This section seeks the pressure that brings the elastic constant C13 of CaCrO4 (I4_1/amd) to 61.7 GPa within 2.0 GPa, using a series of PBEsol calculations in VASP 6.6.1. The set of settings at which calculations were possible is limited to 0, 2.5, 5 and 10 GPa.

Calculated at 0 GPa, the value is 47.6 GPa. A value that is too low at an extreme setting leaves only one direction open. Accordingly, 2.5 GPa was examined next, and it gave 55.6 GPa. The last two results, joined by a straight line, indicate a setting of about 4.4 GPa. The next run uses the closest available value, 5 GPa, and gives 63.1 GPa. This value meets the target of 61.7 GPa within the tolerance, so no further runs are required.